At which pressure does the phonon-limited resistivity at 300 K of NbN (NiAs type) come to 15.3 μΩ cm, within 0.1 μΩ cm? Calculations with r2SCAN, carried out in the unnamed plane-wave code, are used to answer this. The settings for which runs can be made are limited to 0, 4, 8 and 12 GPa. Values between or beyond these cannot be calculated.

Starting at 4 GPa, the calculation gives 17.1 μΩ cm.
This exceeds the target. To learn which way to go, a second run is made at 12 GPa, which gives 15.3 μΩ cm.
This lies within the tolerance of the target value, and no further runs are needed.